At which pressure does the mean nearest-neighbour distance of SrSe (rock salt) come to 3.00 Å, within 0.01 Å? This is answered with r2SCAN in VASP 6.6.1. The available runs are limited to 0, 2, 4 and 8 GPa.

The first run, at 0 GPa, gives 3.14 Å. So far the value is too high. It is known that pressure usually brings the atoms closer together. The search therefore moves to 4 GPa, which gives 3.06 Å.

By a linear estimate from the last two runs, the target lies at about 7.0 GPa. The next run is at 8 GPa, the closest setting. It gives 3.00 Å. The target is met at 8 GPa, with 3.00 Å. In total, three runs were made.